Among 12 crystals that contain rubidium, we seek one whose mean nearest-neighbour distance is 2.7084 Å, to within 0.0500 Å. Runs in VASP with PBEsol give the mean nearest-neighbour distance candidate by candidate. For every candidate, the mean atomic mass is known in advance:

| candidate | structure | mean atomic mass (u) |
|---|---|---|
| CsRbTl2Cl6 | F-43m | 84 |
| RbAg3Br4 | Pm-3m | 91 |
| RbCu4Te3 | P4/mmm | 90 |
| Rb2SeBr6 | Fm-3m | 81 |
| CsRbAg2F6 | I422 | 55 |
| Rb2KTaO8 | I-42m | 43 |
| CsRbSnI6 | F-43m | 122 |
| Rb2Zr2Au2PN3 | Fmm2 | 82 |
| RbAgB2F8 | Amm2 | 31 |
| Rb2LiInCl6 | Fm-3m | 51 |
| CsRbPdC2 | P3m1 | 70 |
| RbCdBr3 | P6_3/mmc | 88 |

The choice follows a trend seen in earlier results for crystals that contain rubidium. Those with a higher mean atomic mass mostly have a larger mean nearest-neighbour distance.

1. The search begins with CsRbSnI6, whose mean nearest-neighbour distance is 3.1359 Å.
2. That is too high, so the next candidate has a lower mean atomic mass: RbCu4Te3, at 90 u. It gives 2.7126 Å.

This is the crystal sought. The search takes two runs in all.